Target: a volume per atom of 8.570 Å³, within 0.020 Å³, for Li8VO6 (R-3). Setting varied: biaxial strain in the (0001) plane. Method: PBE in SIESTA 5.4.2. No setting other than -2, -1, 0, +1 and +2 % can be run.

The first run, at 0 %, gives 8.452 Å³.
The current value is too low, and stretching a crystal usually gives it more volume. This points to +2 % as the next setting. It gives 8.673 Å³.
A straight line through the two latest results meets the target near +1.1 %, so the next run uses +1 % and gives 8.560 Å³.
The result lies close enough to 8.570 Å³, within the tolerance, and the search is complete.